# Tuning the transverse strain of MgZnO2 (R-3m) through the strain along [1-100] under uniaxial stress

The question here is at which strain along [1-100] under uniaxial stress the transverse strain of MgZnO2 (R-3m) reaches -0.20 %, within 0.04 %, and we answer it with LDA calculations in SIESTA. We're limited here, because the only settings available for a run are -1.6, -0.8, +0.8 and +1.6 %.

We start at -1.6 %, which gives 0.41 %. What we have so far is too high. Physics helps here: a crystal that is stretched in one direction usually shrinks across it. Following that, the next setting is -0.8 %, and it gives 0.21 %. The linear estimate from the last two runs is about +0.84 %. We take +0.8 %, as close as we can get, which gives -0.19 %. That is within the tolerance of the target, so the search stops here.

Putting it all in one place, the table shows the runs from above in the same order as they were carried out.

```
strain (%),transverse strain (%)
-1.6,0.41
-0.8,0.21
0.8,-0.19
```